# Finding the biaxial strain in the (0001) plane that gives Al3In5N8 (P3m1) the wanted in-plane stress

This entry tracks the search for the biaxial strain in the (0001) plane that brings the in-plane stress of Al3In5N8 (P3m1) to -2.5 GPa, within 0.4 GPa, using PET-OMat-S calculations in UPET 0.3.1. The available runs cover -1.6, -0.8, +0.8 and +1.6 %, and nothing in between or beyond.

A first calculation at +1.6 % comes out at 4.2 GPa.

The value so far is too high. Since more stretching needs more tensile stress, the next setting to try is -0.8 %, which gives -2.3 GPa. This lands within the tolerance around the target of -2.5 GPa, so no further runs are needed.